This search goes through 12 films with (110) faces to find one with an electron affinity of 4.980 eV, within 0.100 eV. The electron affinity is calculated for one candidate at a time, using HSE06@PBE in GPAW. The structures used here come from an earlier relaxation with PBE. Earlier calculations give the band gap for each candidate:

```
candidate,crystal structure,film,band gap (eV)
MgCdO2(110),P4/mmm,6.9 Å,1.77
AlAs(110),zinc blende,6.1 Å,0.95
ZnGeP2(110),I-42d,5.8 Å,0.91
SiC(110),zinc blende,"4.6 Å, H-capped",3.72
BAs(110),zinc blende,15.3 Å,1.08
Pb2TeS(110),P4/mmm,6.3 Å,1.31
Ta2O5(110),Cmmm,3.7 Å,4.68
InP(110),zinc blende,16.8 Å,1.45
In2SbAs(110),–,"9 Å, As at the surface",0.95
Li5I3Br2(110),–,"11 Å, Br at the surface",4.11
CaMgGe(110),half-Heusler,4.8 Å,0.94
K2SiF6(110),Fm-3m,5.8 Å,8.80
```

Among films with (110) faces, a larger band gap has mostly gone together with a smaller electron affinity in earlier results, which helps guide the choice here.

Our first calculation is for Pb2TeS(110). The result is 3.437 eV. That is too low. The next candidate, ZnGeP2(110), has a smaller band gap (0.91 eV) and gives 4.967 eV. The result falls inside the tolerance, so this crystal is the one we were after.